The question: which of 8 films with (10-10) faces has a density of states near the Fermi level of 0.468 states/eV per atom, within 0.020 states/eV per atom? The density of states near the Fermi level is calculated with PBEsol in VASP 6.6.1, for one candidate at a time. Each candidate's mean nearest-neighbour distance is already known from earlier work. Here they are.

| candidate | crystal structure | film | mean nearest-neighbour distance (Å) |
|---|---|---|---|
| Ti3CN2(10-10) | P-3m1 | 10.4 Å | 2.006 |
| TiMoN2(10-10) | P-3m1 | 7.4 Å | 2.068 |
| LiC6(10-10) | P6/mmm | 3.7 Å | 1.466 |
| TiC(10-10) | P6_3/mmc | 9.3 Å | 2.036 |
| LaZnPd2(10-10) | P6_3/mmc | 3.8 Å | 2.591 |
| Zr2HfN3(10-10) | – | 8 Å, Hf at the surface | 2.211 |
| Y(10-10) | hcp | 15.6 Å | 3.438 |
| NiSe(10-10) | NiAs type | 12.7 Å | 2.432 |

Among films with (10-10) faces, a larger mean nearest-neighbour distance mostly goes with a higher density of states near the Fermi level. We use this to choose the next candidate.

TiC(10-10) comes first. Its density of states near the Fermi level is 0.151 states/eV per atom. This is below the target. Next comes Zr2HfN3(10-10), whose mean nearest-neighbour distance is larger: 2.211 Å. It gives 0.377 states/eV per atom. A straight line through the last two results puts the target at a mean nearest-neighbour distance of about 2.281 Å. Of the candidates left, NiSe(10-10) comes nearest, at 2.432 Å, and it gave 0.658 states/eV per atom. After three runs, the search stops without finding the crystal. The results and the guiding rule point to a mean nearest-neighbour distance between 2.211 Å and 2.432 Å. No candidate left untried lies in that interval. The nearest was Zr2HfN3(10-10), with 0.377 states/eV per atom.